### Selecting from crystals that contain tin by volume per atom

Using PBE in VASP, the volume per atom is calculated candidate by candidate until one of the 15 crystals that contain tin comes within 0.80 Å³ of 33.57 Å³. For each candidate, the table gives the mean atomic mass, which is known beforehand.

| candidate | structure | mean atomic mass (u) |
|---|---|---|
| Sn2TeO3 | P6/mmm | 68.8 |
| Sn3Se2 | Pm-3m | 102.8 |
| Sn3C5 | P6/mmm | 52.0 |
| SnC2 | P-6m2 | 47.6 |
| SrHfSn3 | cubic perovskite | 124.4 |
| GaSn3 | I4/mmm | 106.5 |
| TlSnH3 | cubic perovskite | 65.2 |
| Sn2As2Te | I4/mmm | 103.0 |
| SnC4 | F-43m | 33.4 |
| SnP4 | I4/m | 48.5 |
| Sn3H | I4/mmm | 89.3 |
| Sn4AsSe | P4mm | 104.8 |
| Zn3SnO3 | P-6m2 | 51.8 |
| Ge3Sn2 | P6_3/mmc | 91.1 |
| Si2Sn5 | P-62m | 92.8 |

Within crystals that contain tin, earlier results point to a larger volume per atom for those with a higher mean atomic mass, in most cases. This serves as a guide in the search.

Starting with SnC4, the calculation gives 11.70 Å³. That is too low, so a crystal with a higher mean atomic mass comes next: Sn4AsSe, with 104.8 u. It gives 27.13 Å³. Since the value is below the target, a candidate with a higher mean atomic mass is chosen: SrHfSn3, at 124.4 u. Its result is 34.12 Å³. With this result, the search has found its crystal.